**Finding the biaxial strain in the (001) plane at which Ta3VO10 (Pm) reaches a target density**

The aim was to find the biaxial strain in the (001) plane that brings the density of Ta3VO10 (Pm) to 6.553 g/cm³, within a tolerance of 0.010 g/cm³, on the basis of SevenNet-l3i5 calculations carried out in SevenNet 0.13.0. Runs can be carried out only at -1.6, -0.8, 0 and +1.6 %, with no intermediate settings.

At 0 %, the initial run returns 6.489 g/cm³.

It is known that stretching a crystal usually lowers its density. As the value reached so far is too low, the search moves to the side this points to, where -0.8 % gives 6.549 g/cm³. The value is within the tolerance, which ends the search.